# Finding the biaxial strain in the (001) plane that gives MgZn2CdTe4 (Pm) a chosen mean nearest-neighbour distance

For MgZn2CdTe4 (Pm), the question is at which biaxial strain in the (001) plane the mean nearest-neighbour distance reaches 2.708 Å, within 0.001 Å. Calculations with PBE in VASP answer it one run at a time. Only the following settings can be computed: -2.25, -1.5, -0.75 and 0 %.

Starting at 0 %, the calculation returns 2.714 Å.

The value so far is too high. Since stretching a crystal usually moves its atoms apart, the next setting to try is -0.75 %, on the side this points to. It gives 2.708 Å. With this, the target of 2.708 Å is met within the tolerance, and no further runs are needed.